Search for the pressure that sets the lattice parameter a of MgSnO2 (P4mm)

At what pressure does the lattice parameter a of MgSnO2 (P4mm) reach 3.827 Å, within 0.002 Å? Calculations with PET-OMat-S+D3(BJ) in UPET are used to answer this. The available settings are limited to 0, 1, 2 and 4 GPa.

We start at 0 GPa, which gives 3.860 Å. Given that pressure usually shortens the lattice parameters and that the present value is too high, the next run uses 1 GPa. Its result is 3.845 Å. A linear estimate from the last two runs places the target near 2.2 GPa. The closest setting that can be run is 2 GPa, and it gives 3.844 Å. Moving further in the same direction, to 4 GPa, gives 3.828 Å. This meets the target of 3.827 Å within the tolerance, and no further runs are needed.

Below, the runs described in this section are listed in the order of execution.

| pressure (GPa) | a (Å) |
|---|---|
| 0 | 3.860 |
| 1 | 3.845 |
| 2 | 3.844 |
| 4 | 3.828 |